### Finding the biaxial strain in the (0001) plane that gives WMoTeSe3 (P3m1) a chosen volume per atom

This search uses rev-vdW-DF2 in VASP 6.6.1 to find the biaxial strain in the (0001) plane at which WMoTeSe3 (P3m1) reaches a volume per atom of 21.96 Å³ within 0.04 Å³. Keep in mind that the search is limited to the settings -0.8, 0, +0.8 and +1.6 %, because runs can only be carried out at these.

We begin at 0 % and obtain 21.67 Å³.

The result so far is too low. Since stretching a crystal usually gives it more volume, the next setting should lie on the side that corrects this, so we ran +0.8 %, which gave 21.94 Å³.

That is close enough to the target of 21.96 Å³, and no further runs were needed. In total the search took two runs.